For SnO2 (rutile), the share of Sn replaced by Si is varied until the volume per atom reaches 11.09 Å³ within 0.20 Å³, with each run calculated by PBEsol in GPAW. The choice is limited to 0, 25, 50, 75 and 100 %, because runs were possible only at these settings.

The first run, at 50 %, gives 10.03 Å³. The value is too low. Since a single run does not show the direction, a second run follows at 25 %, giving 11.03 Å³. The difference from the target is within the tolerance, and the search was complete after two runs.